We sought the biaxial strain in the (100) plane at which the mean nearest-neighbour distance of Na2CuAgO4 (Amm2) reached 2.020 Å to within 0.001 Å, using PBE calculations in VASP 6.6.1. The available runs covered 0, +0.5, +1 and +1.5 % and no other settings.

At 0 %, the first result was 2.011 Å. Because stretching a crystal usually moves its atoms apart, and the value so far was too low, we moved to +1 %. It gave 2.017 Å. A linear estimate from the last two runs put the target near +1.50 %, so we ran at +1.5 %, the closest setting available. It gave 2.020 Å. This met the target of 2.020 Å within the tolerance after three runs in total.

For reference, the table gives every run in the order it was made.

```json
[
  {"strain (%)": 0, "mean nearest-neighbour distance (Å)": 2.011},
  {"strain (%)": 1, "mean nearest-neighbour distance (Å)": 2.017},
  {"strain (%)": 1.5, "mean nearest-neighbour distance (Å)": 2.020}
]
```